Using the unnamed code with PBE, 15 crystals of three elements are screened one at a time for a volume per atom of 18.98 Å³, within 0.70 Å³.

The mean atomic mass of every candidate is already known and is listed below.

```
candidate  structure  mean atomic mass (u)
ZnBe2Se3        Cmmm                    53
MgPtS3          P4mm                    63
TiHO            Pmmm                    22
LaAl3N2         R-3m                    41
Mg2Si3N3          Cm                    22
Be3CdSe4       P-4m2                    57
InBiSe2       P4/mmm                   120
CsB3H2          R-3m                    28
RbRu2Re3      P4/mmm                   141
MgCd2Se3      P6_3mc                    81
LiPd2N3       P4/mmm                    44
HfMoTe5         P3m1                   130
Sn3SeS2       I4/mmm                    83
BeCdRe        P4/nmm                   103
Hf3Ta2F       P4/mmm                   153
```

As earlier results for crystals of three elements show, a higher mean atomic mass usually means a larger volume per atom. Candidates are chosen with this in mind. First up is Sn3SeS2, at 26.00 Å³. That is too high, so a crystal with a lower mean atomic mass is next: LaAl3N2, with a mean atomic mass of 41 u. It gives 15.37 Å³. Too low. Moving to a higher mean atomic mass, the next candidate is MgPtS3 (63 u), which gives 26.94 Å³. Drawing a straight line through the last two points places the target near a mean atomic mass of 48 u. LiPd2N3 (44 u) is nearest among those left and gives 11.65 Å³. On a linear estimate, the target corresponds to a mean atomic mass of about 53 u. Running ZnBe2Se3, the closest remaining candidate at 53 u, gives 19.37 Å³. The crystal meets the requirement, so no further candidates are checked. Total: five runs.